## Which biaxial strain in the (100) plane gives HfTi3O8 (Cmmm) the wanted density

Aim: find the biaxial strain in the (100) plane at which HfTi3O8 (Cmmm) has a density of 5.455 g/cm³, within 0.030 g/cm³. Calculations with PBEsol in GPAW. Settings that can be run are limited to -3, -1.5, 0, +1.5 and +3 %.

Run 1, at 0 %, gives 5.705 g/cm³. So far the value is too high. The next run uses +3 %, chosen because stretching a crystal usually lowers its density. It gives 5.443 g/cm³. The target was 5.455 g/cm³, and this result is within tolerance. Done. By interpolation between the runs, the exact value 5.455 g/cm³ corresponds to about +2.86 %.